The question here is at which biaxial strain in the (0001) plane the minimum direct gap of SiGe (P-6m2) reaches 0.57 eV, within 0.03 eV. I answered it with r2SCAN calculations in the unnamed plane-wave code. The calculations can only be done at -1.6, -0.8, 0, +0.8 and +1.6 %.

A first run is made at 0 %. It gives 0.82 eV. The result is above the target. With only one run, the direction is not yet known. A second run at -1.6 % gives 1.11 eV. The last two runs define a straight line. This line reaches the target at roughly +1.38 %. The run at the nearest setting, +1.6 %, gives 0.55 eV. This is within the tolerance. The search is complete.